**Searching among crystals that contain lead for a set value of maximum zone-centre phonon frequency without LO shift**

The goal is to find, among 15 crystals that contain lead, a crystal with a maximum zone-centre phonon frequency without LO shift of 721.9 cm⁻¹. A deviation of 20.0 cm⁻¹ is accepted. The maximum zone-centre phonon frequency without LO shift of each candidate is computed separately with PBEsol in GPAW 26.7.0. Earlier calculations give the mean nearest-neighbour distance for every candidate. The following table lists them.

```json
[
  {"candidate": "HgPbSe2 (P3m1)", "mean nearest-neighbour distance (Å)": 2.7220},
  {"candidate": "CrPbO4 (Cmmm)", "mean nearest-neighbour distance (Å)": 1.9494},
  {"candidate": "CdPbSe2 (P4/mmm)", "mean nearest-neighbour distance (Å)": 2.9281},
  {"candidate": "NaLi2Pb (Heusler)", "mean nearest-neighbour distance (Å)": 3.0112},
  {"candidate": "CdPbSeS (P4/mmm)", "mean nearest-neighbour distance (Å)": 2.8651},
  {"candidate": "Si3PbC4 (Pmm2)", "mean nearest-neighbour distance (Å)": 1.9292},
  {"candidate": "CdPbSe2 (P3m1)", "mean nearest-neighbour distance (Å)": 2.6987},
  {"candidate": "Cs2SnPbI6 (P4/mmm)", "mean nearest-neighbour distance (Å)": 3.3332},
  {"candidate": "CdPb (WC type)", "mean nearest-neighbour distance (Å)": 3.2816},
  {"candidate": "Fe3Pb (Fm-3m)", "mean nearest-neighbour distance (Å)": 2.6175},
  {"candidate": "MgPbSe2 (R3m)", "mean nearest-neighbour distance (Å)": 2.6581},
  {"candidate": "SiSn2Pb (P-4m2)", "mean nearest-neighbour distance (Å)": 2.6975},
  {"candidate": "PbSnS2 (P4/mmm)", "mean nearest-neighbour distance (Å)": 2.9090},
  {"candidate": "SrPbO2 (P4/mmm)", "mean nearest-neighbour distance (Å)": 2.5644},
  {"candidate": "GePb2Se3 (P-3m1)", "mean nearest-neighbour distance (Å)": 2.9261}
]
```

Within crystals that contain lead, the mean nearest-neighbour distances and maximum zone-centre phonon frequencies without LO shift from earlier results mostly move in opposite directions. A larger mean nearest-neighbour distance thus points to a lower maximum zone-centre phonon frequency without LO shift. This guides which candidate is tried next.

1. The calculation for NaLi2Pb comes first. It yields 279.0 cm⁻¹.
2. The value is below the target. The next candidate needs a smaller mean nearest-neighbour distance. CrPbO4 has 1.9494 Å and gives 674.5 cm⁻¹.
3. This is too low. A crystal with a smaller mean nearest-neighbour distance is next: Si3PbC4, with 1.9292 Å. It gives 836.8 cm⁻¹.

After three runs, the screening stops without a suitable crystal. The wanted mean nearest-neighbour distance should lie between 1.9292 Å and 1.9494 Å, given the results and the rule that guided the search. No candidate left to try falls inside this window. The nearest value came from CrPbO4, with 674.5 cm⁻¹.